### Locating a target ionisation energy among films that contain vanadium

The search covers 11 films that contain vanadium, with an ionisation energy of 6.9 eV, within 0.2 eV, as the aim. One candidate at a time is calculated with r2SCAN in the unnamed code. For each candidate the mean nearest-neighbour distance is known from earlier calculations and appears in the following table.

| candidate | crystal structure | film | mean nearest-neighbour distance (Å) |
|---|---|---|---|
| Ca2VN3(001) | C2/c | 17.2 Å | 1.981 |
| Li2VO2F(110) | C2/m | 7.9 Å | 1.910 |
| BiVO4(101) | I4_1/a | 14.0 Å | 1.798 |
| VTl2CS(11-20) | P-6m2 | 3.5 Å | 2.290 |
| ZrTiVN3(11-20) | P3m1 | 9.1 Å | 2.012 |
| VTlO3(010) | Pbcm | 21.9 Å | 1.902 |
| VSbO4(100) | I-4m2 | 3.9 Å | 1.794 |
| ScVO4(101) | I4_1/a | 13.2 Å | 1.780 |
| Mg2V2O7(110) | C2/m | 10.1 Å | 1.765 |
| NbVO4(110) | I4_1md | 7.0 Å | 1.898 |
| YVO4(101) | I4_1/a | 4.6 Å | 1.787 |

Since earlier results for films that contain vanadium mostly pair a larger mean nearest-neighbour distance with a lower ionisation energy, the search is steered accordingly.

The search starts with Li2VO2F(110), which gives 3.2 eV.

Since the result is too low, Mg2V2O7(110) is taken next, with its smaller mean nearest-neighbour distance of 1.765 Å. It gives 7.8 eV.

Drawn through the last two results, a straight line meets the target at a mean nearest-neighbour distance of about 1.793 Å. Nearest among those left is VSbO4(100), at 1.794 Å. It yields 7.0 eV.

With this value inside the tolerance, the search is complete after three runs.